# Control of density in BaSnO3 (cubic perovskite) by share of Ba replaced by Sr

The task is to find the share of Ba replaced by Sr at which BaSnO3 (cubic perovskite) has a density of 6.067 g/cm³, to within 0.040 g/cm³. Calculations with PBE+D3(BJ), run in CP2K, are used for this. Calculations are available only at the following settings: 0, 33.3, 66.7 and 100 %.

The first run, at 33.3 %, gives 6.600 g/cm³.

The value is too high. To learn which way it moves, a second run is made at 0 %, and the result is 6.850 g/cm³.

That step increased the distance to the target. A run on the opposite side, at 66.7 %, gives 6.339 g/cm³.

The value moved toward the target without reaching it, so we continue to 100 %. The result is 6.071 g/cm³.

This is within the tolerance, so the search ends.